To establish the biaxial strain in the (0001) plane at which the density of AlAsO4 (P3_121) equaled 3.152 g/cm³ to within 0.010 g/cm³, a series of PBEsol calculations was run in VASP 6.6.1. Only the settings 0, +1.5, +3 and +4.5 % were available for the calculations.

A first calculation was performed at 0 % and yielded 3.305 g/cm³. The result was too high, so the next setting was taken on the side indicated by the relation that stretching a crystal usually lowers its density. +3 % was then calculated, giving 3.151 g/cm³. The run at +3 % gave 3.151 g/cm³, which met the target of 3.152 g/cm³, after two runs in total.